The question is at which pressure the band gap of Al3Tl3SbAs2P3 (P31m) reaches 1.17 eV, within 0.03 eV. This can be answered with calculations using B3LYP in VASP. For the structures themselves, a relaxation with PBEsol was done first, and these calculations start from it. The set of settings is fixed at 0, 2, 4 and 8 GPa, and runs outside that set are not possible.

At 0 GPa the result is 1.03 eV. At an end of the range, the first value was too low. There is nothing further out to try, so the search steps inward to 4 GPa, where the value is 1.33 eV. The linear estimate from the last two runs is about 1.9 GPa. The nearest setting I can use is 2 GPa, and it gives 1.19 eV. That counts as a match for the target, and the search is finished after three runs.

To keep track, this table collects each run mentioned above in chronological order.

| pressure (GPa) | band gap (eV) |
|---|---|
| 0 | 1.03 |
| 4 | 1.33 |
| 2 | 1.19 |